# Finding the biaxial strain in the (0001) plane at which Ti3NbC4 (R-3m) reaches a target mean nearest-neighbour distance

For Ti3NbC4 (R-3m), where does the mean nearest-neighbour distance hit 2.1624 Å, to within 0.0020 Å, as we vary the biaxial strain in the (0001) plane? We find out with MACE-MPA-0 in MACE. Now, runs can be done at -2, -1, 0, +1 and +2 %, but not at any other setting.

We start at 0 %, which gives 2.1829 Å. The value so far is too high, and since stretching a crystal usually moves its atoms apart, the next setting to try is −2 %, which gives 2.1627 Å. That is within the tolerance of the target, so the search stops here.